This memo describes a search among 11 crystals that contain scandium for one with a band gap of 2.601 eV, within 0.200 eV. Candidates are calculated one by one with PBE in CP2K.

The table below lists the mean nearest-neighbour distance of each candidate, as known from earlier calculations.

| candidate | mean nearest-neighbour distance (Å) |
|---|---|
| LaYSc2O6 (P4/mmm) | 2.1794 |
| ScAl2Ga3P6 (P3m1) | 2.4055 |
| ScTaGe2Pb2 (C2) | 2.8662 |
| Sr2ScNbO6 (I4/m) | 2.1450 |
| ScGeSbTe2Se2 (I-4m2) | 2.8428 |
| ScTaO4 (Pmn2_1) | 1.9106 |
| LuScBiP (P2/m) | 2.8128 |
| Cs2ScInF6 (Fm-3m) | 2.3746 |
| Sc2O3 (C2/m) | 2.0145 |
| ScTaSn2O6 (Pmm2) | 2.0111 |
| Sc2CS (R3m) | 2.2159 |

For crystals that contain scandium, earlier results indicate that the band gap is mostly smaller where the mean nearest-neighbour distance is larger. This trend is used to select the next candidate.

Starting with ScTaO4, the calculation yields a band gap of 4.082 eV. With the result too high, a candidate with a larger mean nearest-neighbour distance is selected, namely LaYSc2O6 at 2.1794 Å. It yields 2.518 eV. The crystal sought has thus been found after two runs.